We search among 14 crystals that contain aluminium for a crystal with an elastic constant C11 of 121.65 GPa, within 6.00 GPa. We calculate the elastic constant C11 for one candidate at a time with PET-OMat-S in UPET. For each candidate, the formation energy is known from earlier calculations, as the following table shows.

```
candidate      structure  formation energy (eV/atom)
AlOs2W           Heusler                     -0.1422
Sc3Al2GaN6          P3m1                     -1.3489
TiAl2Ag           P4/mmm                     -0.3039
Al5Fe3            P4/mmm                     -0.3591
Zr3HfAl2C2          P3m1                     -0.7116
MnAl9CdMo          P-6m2                     -0.0368
Al4Ni3Rh          P4/mmm                     -0.7418
Ti2AlW            P4/mmm                     -0.2846
Al6CuRh            P-6m2                     -0.2879
AlFe3              Fm-3m                     -0.1855
Ti2AlPd2P            R3m                     -0.5977
Al3As8P3             P-6                      0.0959
NbAl5             P6_322                     -0.2201
AlGaCu      half-Heusler                     -0.1442
```

The choice of candidates follows a trend seen in earlier results for crystals that contain aluminium. In these, a higher formation energy usually comes with a lower elastic constant C11.

Our first calculation, for Zr3HfAl2C2, gives 242.80 GPa. To bring the value down, we move to AlGaCu, which has a higher formation energy (-0.1442 eV/atom). Its result is 116.68 GPa. This crystal is therefore the one we look for, and the search ends.